Which volume per atom brings the pressure of ZnO (rock salt) to −10.6 GPa? We accept results within 1.0 GPa. Each run is done with the unnamed plane-wave code at the r2SCAN level. The list of possible settings is fixed: 9.132, 9.233, 9.423, 9.697, 10.298 and 10.648 Å³. Runs at other settings are not possible.

Run 1 is at 9.697 Å³ and gives 0.4 GPa. The last result is too high. The relevant physics is that a smaller volume means a higher pressure. 10.648 Å³ lies on the side this suggests. Its result is −14.4 GPa. The last two runs suggest, by a straight line, a setting of about 10.40 Å³. The closest we can use is 10.298 Å³. It gives −9.9 GPa. That is close enough to −10.6 GPa. We stop after three runs.